Screening films with (10-10) faces for a chosen surface energy

Which of these 13 films with (10-10) faces has a surface energy of 3.029 J/m²? We accept anything within 0.100 J/m² and check candidates one by one with PBE calculations in Quantum ESPRESSO 7.5. We start from what earlier calculations tell us about the mean nearest-neighbour distance of each candidate:

| candidate | crystal structure | film | mean nearest-neighbour distance (Å) |
|---|---|---|---|
| Nb2C(10-10) | CdI2 type | 5.4 Å | 2.1295 |
| CoCu(10-10) | P-3m1 | 4.4 Å | 2.4517 |
| TiCrSe2(10-10) | P-3m1 | 12.7 Å | 2.5633 |
| NaHg2(10-10) | P6/mmm | 17.9 Å | 3.1416 |
| HgS(10-10) | wurtzite | 11.0 Å | 2.5243 |
| TiSiC2(10-10) | P6_3mc | 14.0 Å | 1.9100 |
| NbN(10-10) | NiAs type | 5.2 Å | 2.1321 |
| ZnO(10-10) | wurtzite | 11.4 Å | 1.9435 |
| GaIn5P6(10-10) | P31m | 12.5 Å | 2.4871 |
| CdZnS2(10-10) | P6_3mc | 3.5 Å | 2.3207 |
| In3Pd2(10-10) | P-3m1 | 8.0 Å | 2.7342 |
| CsInI2(10-10) | P-3m1 | 9.0 Å | 3.4216 |
| Ti2CN(10-10) | R-3m | 4.4 Å | 1.9673 |

For films with (10-10) faces, earlier results suggest that a larger mean nearest-neighbour distance mostly goes with a lower surface energy. That tells us which candidate to try.

We start with NaHg2(10-10), and its surface energy comes out as 0.381 J/m².

This is below the target. The next crystal is Nb2C(10-10), whose mean nearest-neighbour distance of 2.1295 Å is smaller. It gives 3.014 J/m².

So this crystal is the one we wanted, and we are done.